Here's the question. At what biaxial strain in the (001) plane does the density of states near the Fermi level of SrCaRu2O6 (I-42m) reach 0.513 states/eV per atom, within 0.020 states/eV per atom? We answer it with PBE calculations in Quantum ESPRESSO 7.5. The choices are -2.4, -1.2, 0, +1.2 and +2.4 %. Those are the only settings we can run.

At 0 %, the result is 0.448 states/eV per atom. That's our starting point. That's too low. One run doesn't tell us which way to go. So we try −2.4 % next. It gives 0.416 states/eV per atom. Oops, further off than before. We go the other way, to +2.4 %. It gives 0.804 states/eV per atom.

We know it's between 0 % and +2.4 %. Try +1.2 %. That gives 0.509 states/eV per atom. This one is within the tolerance. So we are finished. It took four runs. Interpolated between the runs, the setting for exactly 0.513 states/eV per atom is about +1.22 %.